We search for the pressure that brings the mean nearest-neighbour distance of La2ScInO6 (P2_1/c) to 2.1726 Å within 0.0020 Å, using r2SCAN in the unnamed code. The available runs cover 0, 3, 6 and 9 GPa and no settings in between.

Starting at 9 GPa, the result is 2.1388 Å. The current result is too low, and pressure usually brings the atoms closer together. The search therefore tries 3 GPa next and obtains 2.1614 Å.

A linear estimate from the last two results points to roughly 0.0 GPa, so the next run goes to 0 GPa, the closest available setting, and returns 2.1739 Å. This lies within the tolerance around the target of 2.1726 Å, so the search stops after three runs.